Change in volume per atom across zirconium-doped crystals that contain oxygen and the search for a target value

Using PBEsol in VASP 6.6.1, the change in volume per atom of 12 zirconium-doped crystals that contain oxygen is calculated one at a time until one comes to 1.43 %, within 0.10 %. From earlier calculations, the distance to the site's neighbours of each candidate is already known. Here they are:

```
candidate	crystal structure	defect	mean distance to neighbours (Å)
NbCuO3	R-3c	Zr-doped, cell of 40 atoms	2.09
Li2NbBiO6	R-3	Zr-doped, cell of 40 atoms	2.07
YAlO3	R32	Zr-doped, cell of 40 atoms	2.16
TiNbO4	Pmma	Zr-doped, cell of 24 atoms	2.02
Ba2TiSnO6	Amm2	Zr-doped, cell of 40 atoms	2.08
Ba2TaBiO6	R-3	Zr-doped, cell of 40 atoms	2.08
ScAl3O6	R3	Zr-doped, cell of 40 atoms	2.15
HfSn3O8	Pmmm	Zr-doped, cell of 24 atoms	2.09
LuH3O3	P6_3	Zr-doped, cell of 28 atoms	2.46
NbPO5	P4/nmm	Zr-doped, cell of 28 atoms	2.04
In2O3	R-3c	Zr-doped, cell of 30 atoms	2.13
Ta2O5	Cmmm	Zr-doped, cell of 28 atoms	2.08
```

For zirconium-doped crystals that contain oxygen, earlier results suggest that the distance to the site's neighbours and the change in volume per atom mostly move in opposite directions: a larger distance to the site's neighbours tends to mean a smaller change in volume per atom. I chose the candidates with this in mind.

I started with Zr-doped Ba2TaBiO6, which gave 0.12 %. The value is too low, so the next choice was Zr-doped TiNbO4, whose distance to the site's neighbours is smaller at 2.02 Å. It came out at 3.09 %. A straight line through the last two results puts the target at a distance to the site's neighbours of about 2.05 Å. Of the candidates left, Zr-doped NbPO5 comes nearest, at 2.04 Å, and it gave 1.84 %. That is too high, so the next candidate has a larger distance to the site's neighbours: Zr-doped Li2NbBiO6, with 2.07 Å. It gave 1.42 %. Since that is close enough to 1.43 %, this crystal is the one the search was meant to find, and the search ends after four runs.